### Biaxial strain in the (001) plane and the strain normal to the plane of Ca2RuO4 (Cmce)

The task is to find the biaxial strain in the (001) plane that brings the strain normal to the plane of Ca2RuO4 (Cmce) to 1.2 %. A deviation of up to 0.2 % is accepted. We use r2SCAN in VASP 6.6.1. The available settings are -2, -1, +1 and +2 %. No others can be used.

First, a run at -2 %. It gives 2.5 %. The value so far is too high. It is known that a crystal that is stretched in a plane usually gets thinner across it. The next run therefore used -1 % and gave 1.2 %. The run at -1 % gives 1.2 %, close enough to 1.2 %. In total, two runs were needed.